At what strain along [111] under uniaxial stress does the transverse strain of GaP (zinc blende) come to 0.36 %, within 0.03 %? To find out, we ran r2SCAN calculations in VASP at several settings. The calculations can only be carried out at -2, -1, +1 and +2 %, so the answer has to come from among these settings.

A first run at -1 % comes out at 0.17 %. Our current value is too low. Physics points the way here: a crystal that is stretched in one direction usually shrinks across it. Following that, we moved to -2 % and obtained 0.36 %. With that, the result sits within the tolerance of the target, and the search closes after two runs.